Task: among 12 crystals of space group C222 that contain oxygen, find one whose density is 8.662 g/cm³, within 0.200 g/cm³. Candidates are computed one after another. We use r2SCAN in VASP 6.6.1. The mean atomic mass is known for all candidates. The table gives it.

| candidate | mean atomic mass (u) |
|---|---|
| Si2CO6 | 18 |
| Zr2HfSiO8 | 43 |
| Hf3WO8 | 71 |
| Ti3VO8 | 27 |
| Zr2HfGeO8 | 47 |
| Hf3TiO8 | 59 |
| Ti2NbMoO8 | 34 |
| ScNb2AlO8 | 32 |
| HfSi2GeO8 | 36 |
| ZrGe2O6 | 37 |
| Zr2HfSnO8 | 51 |
| HfTi2VO8 | 38 |

Earlier results for crystals of space group C222 that contain oxygen show a pattern. Those with a higher mean atomic mass mostly have a higher density. This guides the choice.

The search begins with Zr2HfSiO8. It gives 5.663 g/cm³.

The value falls short of the target. We pick a higher mean atomic mass. Hf3WO8 has 71 u and yields 8.663 g/cm³.

This crystal meets the target of 8.662 g/cm³. The search stops here.